Calculations with PBEsol in VASP 6.6.1 are used to determine the strain along [0001] under uniaxial stress at which the band gap of Mg4Zn3O7 (R-3m) equals 2.695 eV, within a tolerance of 0.009 eV. Only the settings 0, +0.75, +1.5 and +2.25 % can be used in the calculations.

The run at 0 % serves as a starting point and gives 2.721 eV. An initial value above the target, obtained at the limit of the range, left settings on only one side to try. Next was +0.75 %: 2.677 eV. Since 0 % and +0.75 % are neighbouring settings whose results bracket the target of 2.695 eV, and neither result is within the tolerance, no available setting satisfies the condition. The nearest result is 2.677 eV, obtained with +0.75 %. By linear interpolation the target corresponds to about +0.44 %.